We seek, among 10 crystals that contain barium, a crystal with a shear modulus of 24 GPa to within 3 GPa. Each candidate is calculated in turn with PBE, using VASP 6.6.1.

As a starting point, the following table lists the volume per atom for each candidate, as known from earlier calculations.

```
candidate  structure  volume per atom (Å³)
Ba2LuNbO6      Fm-3m                14.986
BaLiGaF6        P312                15.256
Ba2Ta2O7       Fd-3m                15.004
Ba4Se3O        Pm-3m                33.911
BaTe       rock salt                44.060
BaSrCl4       P4/mmm                31.258
Ba2PbO4       I4/mmm                18.497
Ba2InBi         Amm2                42.248
Ba3CdF8        Pm-3m                18.486
BaSrHf2O6     P4/mmm                14.499
```

Earlier results for crystals that contain barium show that those with a larger volume per atom mostly have a lower shear modulus. This guides the choice among the candidates. A first calculation, for Ba2LuNbO6, gives 88 GPa. This is too high, so a crystal with a larger volume per atom comes next: Ba4Se3O, whose volume per atom is 33.911 Å³. It gives 23 GPa. This meets the target 24 GPa within the tolerance, and the search among the crystals concludes after two runs.